**Data on Zn2TeSe (R3m): maximum zone-centre phonon frequency without LO shift versus biaxial strain in the (0001) plane**

The search described below seeks the biaxial strain in the (0001) plane at which Zn2TeSe (R3m) has a maximum zone-centre phonon frequency without LO shift of 321.7 cm⁻¹, within 0.5 cm⁻¹, with every run done with Stillinger-Weber in LAMMPS 22 Jul 2025. Runs are available at -3, -2, -1 and 0 % and at no other settings, which means the setting in question can only be one of these.

The initial run is made at -3 % and gives 324.6 cm⁻¹. The first run sat at one end of the available settings, and its value came out too high. That left settings on one side only, so the search moved to -1 %, which gave 318.1 cm⁻¹. A linear estimate from the last two results places the target near -2.1 %. The closest setting available is -2 %, where the value is 321.5 cm⁻¹. This satisfies the tolerance, and the search is complete.